# A target maximum zone-centre phonon frequency without LO shift among crystals of two elements

Among 11 crystals of two elements, which one reaches a maximum zone-centre phonon frequency without LO shift of 452 cm⁻¹ within 10 cm⁻¹? The maximum zone-centre phonon frequency without LO shift is calculated for a single candidate at a time, using revTPSS in VASP 6.6.1. Each candidate comes with a known mean atomic mass, as listed below.

| candidate | structure | mean atomic mass (u) |
|---|---|---|
| TiGe | zinc blende | 60.25 |
| AlRu | CsCl type | 64.03 |
| AlSb | zinc blende | 74.37 |
| ScN | rock salt | 29.48 |
| TiBe | CsCl type | 28.44 |
| AlN | rock salt | 20.49 |
| PbS | rock salt | 119.63 |
| CdO | rock salt | 64.20 |
| PdPt | P4/mmm | 150.75 |
| AlN | NiAs type | 20.49 |
| YSb | rock salt | 105.33 |

To choose the next candidate, we rely on a trend seen in earlier results for crystals of two elements: a higher mean atomic mass mostly comes with a lower maximum zone-centre phonon frequency without LO shift.

The first candidate is TiGe, and its maximum zone-centre phonon frequency without LO shift comes out as 257 cm⁻¹. Since this falls short, the next candidate should have a lower mean atomic mass. We take AlN (rock salt), with 20.49 u, and get 457 cm⁻¹. Its value matches the target of 452 cm⁻¹ within the tolerance, so this is the crystal the search was meant to find.